Exercise: at which strain along [001] under uniaxial stress does the transverse strain of Cs2MgH2F2 (I4/mmm) reach -0.41 %, within 0.05 %? We answer this with calculations using LDA in SIESTA 5.4.2. Calculations are available only at -3, -1.5, +1.5 and +3 %.

The first setting is -1.5 %. The value there is 0.21 %. We have a value that is too high. It is known that a crystal that is stretched in one direction usually shrinks across it. This points to +1.5 % as the next setting. That run gives -0.21 %. The last two runs define a straight line. On it, the target lies at roughly +2.9 %. The closest setting we can use is +3 %, which gives -0.39 %. The result lies within the tolerance. We are done after three runs.